This page tracks a search among 8 films that contain copper. The goal is a minimum direct gap of 1.88 eV, give or take 0.03 eV. Candidates are calculated one by one with PBE in CP2K. The mean nearest-neighbour distance of every candidate is already known from earlier calculations. Here they are.

```json
[
  {"candidate": "ScCuS2(11-20)", "crystal structure": "P3m1", "film": "3.7 Å", "mean nearest-neighbour distance (Å)": 2.310},
  {"candidate": "InCuSe2(110)", "crystal structure": "I-42d", "film": "6.2 Å", "mean nearest-neighbour distance (Å)": 2.452},
  {"candidate": "GaCuSe2(110)", "crystal structure": "I-42d", "film": "3.9 Å", "mean nearest-neighbour distance (Å)": 2.377},
  {"candidate": "LaCuO2(11-20)", "crystal structure": "R-3m", "film": "5.7 Å", "mean nearest-neighbour distance (Å)": 1.948},
  {"candidate": "LiCuCl2(110)", "crystal structure": "–", "film": "7 Å, Cu at the surface", "mean nearest-neighbour distance (Å)": 2.331},
  {"candidate": "AlCuS2(110)", "crystal structure": "I-42d", "film": "9.4 Å", "mean nearest-neighbour distance (Å)": 2.247},
  {"candidate": "YCuO2(11-20)", "crystal structure": "R-3m", "film": "5.3 Å", "mean nearest-neighbour distance (Å)": 1.920},
  {"candidate": "CuCl(10-10)", "crystal structure": "wurtzite", "film": "9.9 Å", "mean nearest-neighbour distance (Å)": 2.291}
]
```

Earlier results for films that contain copper show a trend. Those with a larger mean nearest-neighbour distance mostly have a smaller minimum direct gap. We use this to guide the choice.

We start with ScCuS2(11-20). The result is 1.74 eV. The value falls short. AlCuS2(110) has a smaller mean nearest-neighbour distance, namely 2.247 Å. We calculate it and get 1.77 eV. Below target. The next choice is LaCuO2(11-20), with a smaller mean nearest-neighbour distance of 1.948 Å. Its result is 1.88 eV. This is the crystal the search was after. It took three runs to find it.